The question addressed here is which biaxial strain in the (001) plane yields a mean nearest-neighbour distance of 3.47 Å for Ca3La3Sn2 (Pmmm), within 0.01 Å. It is answered by PBEsol calculations in VASP 6.6.1. Runs are possible at -4.5, -3, -1.5 and 0 % only, and no other settings were considered.

The initial run is performed at −4.5 % and gives 3.33 Å. Because stretching a crystal usually moves its atoms apart, and the current value is too low, the search was moved to −3 %. There, 3.38 Å was obtained. Assuming a linear dependence between the last two points, the target would be reached at about −0.3 %. At 0 %, the nearest setting available, 3.47 Å is obtained. Since the deviation from 3.47 Å is within the tolerance, this setting was accepted and the search was terminated after three runs.